### A worked search through crystals that contain zinc for a given electronic permittivity

The task is to find which of 8 crystals that contain zinc has an electronic permittivity of 6.3, within 0.1. For this, the electronic permittivity of one candidate after another is calculated with PBE+D3(BJ), using Quantum ESPRESSO. Earlier calculations have provided the band gap of all candidates. They are collected in the following table.

```
candidate  structure  band gap (eV)
Zn2BrCl3        P3m1          3.222
ZnPb3O4         P4mm          1.576
Mg2ZnCl6        C2/m          4.596
ZnCl2           R-3m          4.205
ZnCdI2Br2       Pmm2          1.931
MgZnI4          P2/m          1.967
CaZnCl4         P2/m          3.775
ZnCdCl4         P2/m          3.670
```

From earlier results it is known that, for crystals that contain zinc, the electronic permittivity is mostly lower when the band gap is larger. This rule, which is limited to crystals that contain zinc, is followed here.

First, Zn2BrCl3 is calculated, and a value of 3.8 is found.

This result is too low, so a crystal with a smaller band gap is chosen next: ZnPb3O4, whose band gap is 1.576 eV. It gives 6.3.

This result lies within the tolerance, and the search among the crystals is stopped here after two runs.